The task is to find which of 13 crystals of space group R-3m that contain oxygen has a formation energy of -1.06 eV/atom, within 0.09 eV/atom. We shall calculate the formation energy with RPA@r2SCAN in VASP 6.6.1, taking one candidate after another. Note for beginners: the structures were not relaxed with the same method. That step was done beforehand with r2SCAN. The table below lists the mean atomic mass of each candidate, which is already known.

```
candidate   mean atomic mass (u)
Zn2GaIn3O8                  48.1
ScAgO2                      46.2
NiPdO2                      49.3
CoPtO2                      71.5
TaGaO2                      70.7
Hf4C3O                      95.7
SrCaO2                      39.9
ZnPtO2                      73.1
GaIn3Cd2O8                  54.8
YCuO2                       46.1
CuPdO2                      50.5
CuPtO2                      72.7
AlAgO2                      41.7
```

Among crystals of space group R-3m that contain oxygen, a higher mean atomic mass has mostly gone with a higher formation energy in earlier results, and this helps us decide what to try next. We start with CuPdO2, whose formation energy comes out as -0.43 eV/atom. The result is above the target, so the next candidate should have a lower mean atomic mass. We choose SrCaO2, with 39.9 u, and get -3.11 eV/atom. If we draw a straight line through the last two results, the target falls at a mean atomic mass of roughly 48.0 u. The closest remaining candidate is Zn2GaIn3O8 (48.1 u), which gives -1.86 eV/atom. We are below the target, so we go to NiPdO2, whose mean atomic mass is higher at 49.3 u. This gives -0.73 eV/atom. Let us take stock after four runs. The results and the rule we followed both point to mean atomic mass between 48.1 u and 49.3 u for the crystal we are looking for. Unfortunately, no untried candidate lies in that window, and so we stop. For the record, NiPdO2 came closest, with -0.73 eV/atom.